### Finding the biaxial strain in the (11-20) plane at which BN (wurtzite) reaches a given minimum direct gap

Using VASP and G0W0@PBEsol, we sought the biaxial strain in the (11-20) plane at which the minimum direct gap of BN (wurtzite) comes to 10.12 eV, with a tolerance of 0.03 eV. The geometries come from an earlier PBEsol relaxation. The possible settings are -1.6, -0.8, 0, +0.8 and +1.6 %, and no others.

A first calculation at 0 % yields 10.25 eV. This exceeds the target, but a single run cannot show the direction. At -0.8 %, the second run yields 10.30 eV. A straight line through the last two runs reaches the target near +2.08 %. The nearest available setting, +1.6 %, gives 10.04 eV. A linear estimate from the last two runs puts the target at about +0.86 %, so we run the closest setting, +0.8 %, and get 10.18 eV. Neither +0.8 % nor +1.6 %, which are neighbours among the available settings, gives a result within tolerance, although 10.12 eV lies between the two. The nearest result is 10.18 eV, from +0.8 %. Interpolating linearly gives about +1.14 %.